## Finding the biaxial strain in the (001) plane that gives BN (zinc blende) the wanted strain normal to the plane

Here's a search for the biaxial strain in the (001) plane at which BN (zinc blende) has a strain normal to the plane of 0.69 % (tolerance 0.20 %). All runs are SevenNet-l3i5, done in SevenNet 0.13.0. The calculations can only be done at -2, -1, +1 and +2 %. Any answer has to come from that set.

At -2 %, the first calculation comes out at 1.65 %. The value so far is too high. Since a crystal that is stretched in a plane usually gets thinner across it, the next setting to try is +1 %, which gave -0.81 %. From the last two runs, a linear estimate gives about -0.8 %. The next run is at -1 %, the closest setting available, and it gives 0.82 %. That sits within the tolerance of the target, so no further runs are needed. Total: three runs.